Setting the biaxial strain in its plane to reach a target effective electron mass in WMoTeS3 (single layer)

Using r2SCAN in VASP 6.6.1, we searched for the biaxial strain in its plane at which WMoTeS3 (single layer) has an effective electron mass of 0.39 mₑ, within 0.01 mₑ. Only 0, +0.8, +1.6 and +3.2 % are available as settings for the runs.

We started at 0 %. This gives 0.46 mₑ.

The first run, at one end of the range of settings, gave a value above the target. All remaining settings lay on one side of it. We therefore ran +0.8 % next, which gave 0.42 mₑ.

A straight line through the last two runs points to about +1.40 %. The run at +1.6 %, the nearest setting, gives 0.39 mₑ.

The result is close enough to 0.39 mₑ, so no further runs were needed.

The table summarizes the runs described above in chronological order.

| strain (%) | electron mass (mₑ) |
|---|---|
| 0 | 0.46 |
| 0.8 | 0.42 |
| 1.6 | 0.39 |